### Search among crystals of space group R-3m for a given band gap

Target: band gap of 2.57 eV, within 0.20 eV, among 12 crystals of space group R-3m. Method G0W0@r2SCAN, program VASP, one candidate per run. The calculations used structures previously relaxed with r2SCAN. Candidates and their mean atomic masses, known in advance:

```
candidate,mean atomic mass (u)
Sc2GaIn2N5,46
BaTiF6,37
MgO,20
Zr3HfO8,48
Mg2AlGa3O8,29
MgCN2,16
KN3,20
HfTi3O8,38
YSc2In2N5,48
Mg2Al3GaO8,23
SrCaO2,40
BaCN2,44
```

The selection was guided by earlier results for crystals of space group R-3m, according to which those with a higher mean atomic mass mostly have a smaller band gap.

Starting with Mg2Al3GaO8, a band gap of 7.41 eV is obtained. Too high. Next is YSc2In2N5, whose mean atomic mass is higher (48 u). Result: 1.51 eV. The target corresponds, by a straight line through the two latest results, to a mean atomic mass of about 44 u. BaCN2 is closest at 44 u. It gives 4.67 eV. Since the result is too high, Sc2GaIn2N5 follows, its mean atomic mass being higher at 46 u. It gives 2.57 eV. The crystal sought is therefore this one. No further candidates were examined.